The question for TaAl (P4/mmm) is at which strain along [001] under uniaxial stress its mean nearest-neighbour distance reaches 2.805 Å, within 0.001 Å. I am answering it with rSCAN calculations in GPAW. My runs are restricted to -1, 0, +1 and +2 %.

At 0 % I get 2.819 Å.
That is too high, but from one run I cannot yet say which way the setting should change. A second run at +2 % gives 2.804 Å.
This is within the tolerance, so I stopped the search after two runs.